We search among 9 films with (010) faces for a crystal with an ionisation energy of 5.274 eV, within 0.060 eV. We calculate the ionisation energy for one candidate at a time with PBE in VASP.

The following table collects the band gap of each candidate as obtained in earlier calculations.

| candidate | crystal structure | film | band gap (eV) |
|---|---|---|---|
| Si3Sn(010) | Fmm2 | 9.7 Å, H-capped | 0.8 |
| K2Au2GeSe4(010) | Fddd | 14.0 Å | 1.4 |
| Ga3In2P5(010) | Cm | 6.0 Å | 0.6 |
| BaSeS(010) | Cc | 4.9 Å | 1.7 |
| Zn3TeSeS(010) | Cm | 8.2 Å | 2.0 |
| CaMgC4(010) | Cm | 3.7 Å | 3.2 |
| Ge5Te4S(010) | Cm | 6.2 Å | 0.7 |
| ScAlGaN3(010) | C2/c | 13.9 Å | 1.4 |
| MgZn2O3(010) | Imm2 | 9.8 Å | 1.7 |

Among films with (010) faces, earlier results indicate that the band gap and the ionisation energy mostly rise together, with a larger band gap pointing to a higher ionisation energy. This guides the search. The search begins with K2Au2GeSe4(010), which yields 5.165 eV. The value falls short of the target. We therefore choose BaSeS(010), whose band gap is larger at 1.7 eV, and obtain 5.259 eV. The value matches the target of 5.274 eV within the tolerance, so this crystal ends the search after two runs.